## Screening crystals that contain aluminium by Grüneisen parameter

Which of 9 crystals that contain aluminium gives a Grüneisen parameter of 1.84? We accept results within 0.06. Calculations use PET-OMAD-S in UPET, one candidate at a time. For each candidate, the shear modulus is known from earlier calculations. The table lists these values.

| candidate | structure | shear modulus (GPa) |
|---|---|---|
| AlRh | CsCl type | 99.11 |
| Al4Ni3Os | Im-3m | 85.65 |
| AlRu2Mo | Heusler | 88.17 |
| NbAlO4 | P2/c | 81.62 |
| YAl2 | cubic Laves | 55.86 |
| AlGa2InAs4 | P-42m | 32.28 |
| ZnAlRh2 | P4/mmm | 96.70 |
| ZrAl3 | Cu3Au type | 58.13 |
| Al4Sb3As | P3m1 | 29.17 |

Among crystals that contain aluminium, a higher shear modulus mostly goes with a larger Grüneisen parameter. This comes from earlier results. It helps us pick the next candidate.

For Al4Sb3As, the first candidate, we get 0.34. The result is below the target. The next candidate should have a higher shear modulus. We take Al4Ni3Os, whose shear modulus is 85.65 GPa, and get 1.88. This crystal matches the target within the tolerance. The search is done.